Determination of the biaxial strain in its plane required for a target band gap in SnS2 (single layer)

The band gap of SnS2 (single layer) was calculated with VASP at the PBEsol level for several values of the biaxial strain in its plane, until a value of 1.49 eV was reached within 0.01 eV. Runs can be performed only at the settings -2.4, -1.2, 0, +1.2 and +2.4 %, and no intermediate values are accessible.

A value of 1.53 eV resulted from the initial run at 0 %. As the result exceeded the target and one run does not indicate the direction, a second calculation was performed at +2.4 %, yielding 1.58 eV.

A linear estimate based on the last two results places the target near -1.9 %. The closest available setting is -2.4 %, at which 1.44 eV was obtained. Linear estimation from the last two runs gives approximately -0.7 %. The calculation was therefore performed at -1.2 %, the nearest setting available, and gave 1.49 eV. This is within the tolerance, and the search was therefore ended.